Using UPET with PET-OMAD-S, we search for the strain along [1-100] under uniaxial stress that brings the volume per atom of TiMn2 (P6_3/mmc) to 12.212 Å³ within 0.009 Å³. The accessible settings are restricted to -3, -1.5, 0, +1.5 and +3 %.

The first run, at 0 %, gives 12.168 Å³. The value is too low. Since stretching a crystal usually gives it more volume, the next setting is +3 %, which gives 12.256 Å³.

A linear estimate from the last two runs points to about +1.5 %. We run the nearest setting, +1.5 %, and obtain 12.212 Å³. This meets the target of 12.212 Å³ within tolerance, ending the search after three runs.